Our aim was to tune the share of P replaced by As until the density of ThP (CsCl type) came within 0.040 g/cm³ of 10.128 g/cm³. All runs were done in the unnamed plane-wave code with PBEsol. Only the settings 0, 25, 50, 75 and 100 % were possible for the runs.

At 25 %, the result is 10.321 g/cm³. Since this is too high and we do not yet know which way the value changes, we also ran 75 %, which gives 10.710 g/cm³. A linear estimate based on the last two runs gives about 0 %. We ran 0 %, as close to that as possible, and obtained 10.121 g/cm³. This meets the target of 10.128 g/cm³ within the tolerance, which ends the search.